Finding a crystal with a chosen lattice parameter c among crystals of space group Immm that contain sulfur

This part records a search among 8 crystals of space group Immm that contain sulfur for a lattice parameter c of 10.9964 Å, within 0.1000 Å. Each candidate was calculated on its own with PBEsol in SIESTA. The mean atomic mass of each candidate was already known. I list it below.

```
candidate  mean atomic mass (u)
K2PtS2                       67
Pb3Se2S                     135
Zn3Se2S                      64
Ge3Se2S                      68
Rb2PtS2                      86
Cs2PtS2                     105
Sn3Se2S                      91
Cd3Se2S                      88
```

Among crystals of space group Immm that contain sulfur, the earlier calculations mostly pair a higher mean atomic mass with a larger lattice parameter c. I applied this rule only to crystals of space group Immm that contain sulfur when choosing the next candidate.

I started with Pb3Se2S, whose lattice parameter c came out as 12.8667 Å. To bring the value down, I turned to a crystal with a lower mean atomic mass. That was Sn3Se2S, at 91 u, which gave 12.5638 Å. The result was above the target, so the next run was Zn3Se2S, with its lower mean atomic mass of 64 u. It gave 11.0240 Å. That is the crystal I was looking for: Zn3Se2S, with 11.0240 Å, found in three runs.